At which biaxial strain in the (001) plane does the volume per atom of In2Au (antifluorite) come to 22.585 Å³, within 0.020 Å³? This was determined from PBEsol+D3(BJ) calculations performed in VASP. Runs are available at -1, -0.5, 0, +0.5 and +1 % and at no other settings.

An initial calculation at 0 % returned 22.362 Å³. The current result was too low, and given that stretching a crystal usually gives it more volume, the appropriate next setting was +0.5 %. This run returned 22.470 Å³. A linear estimate based on the last two runs places the target near +1.03 %. We therefore calculated at +1 %, the closest available setting, and obtained 22.579 Å³. The result is within the tolerance, and no further runs were needed. In total the search took three runs.